## Selecting among crystals of the CsCl type by longitudinal speed of sound

Which of 13 crystals of the CsCl type has a longitudinal speed of sound of 5.64 km/s, within 0.20 km/s? The longitudinal speed of sound is calculated for one candidate at a time with PBE in VASP 6.6.1.

The following table gives the mean nearest-neighbour distance of the candidates. The values come from earlier calculations.

| candidate | mean nearest-neighbour distance (Å) |
|---|---|
| AlRh | 2.60 |
| MnRh | 2.63 |
| ScRu | 2.78 |
| AlCo | 2.47 |
| LiPt | 2.56 |
| LiPb | 3.09 |
| YZn | 3.10 |
| ReMo | 2.72 |
| ScCu | 2.83 |
| HfMn | 2.74 |
| LiHg | 2.89 |
| MnAu | 2.77 |
| CoGe | 2.54 |

Among crystals of the CsCl type, a larger mean nearest-neighbour distance has in earlier results mostly gone together with a lower longitudinal speed of sound. The search draws on this tendency.

A first calculation for MnAu gives a longitudinal speed of sound of 3.58 km/s.

This is too low, so a crystal with a smaller mean nearest-neighbour distance comes next. It is AlCo, with a mean nearest-neighbour distance of 2.47 Å, and it gives 7.27 km/s.

The last two results define a straight line. It reaches the target at a mean nearest-neighbour distance of roughly 2.60 Å, so AlRh, at 2.60 Å, is next. Its value is 6.32 km/s.

Through the two latest results we draw a straight line, which meets the target near a mean nearest-neighbour distance of 2.69 Å. We take ReMo, with 2.72 Å, and obtain 5.60 km/s.

This lies within the tolerance. This crystal is the one that was sought.